Tuning the mean nearest-neighbour distance of Ba2LaTaO6 (R-3) by biaxial strain in the (0001) plane

The question here concerns Ba2LaTaO6 (R-3): for what biaxial strain in the (0001) plane is its mean nearest-neighbour distance equal to 2.219 Å, within 0.002 Å? I address it with PBE, as implemented in SIESTA 5.4.2. Calculations are available only at the following settings: 0, +1.5, +3 and +4.5 %.

At 0 %, the starting point, the result is 2.202 Å.

It is known that stretching a crystal usually moves its atoms apart. With the current value too low, this points me towards +1.5 %, where the result is 2.219 Å. The result falls within the tolerance, and two runs were enough to reach it.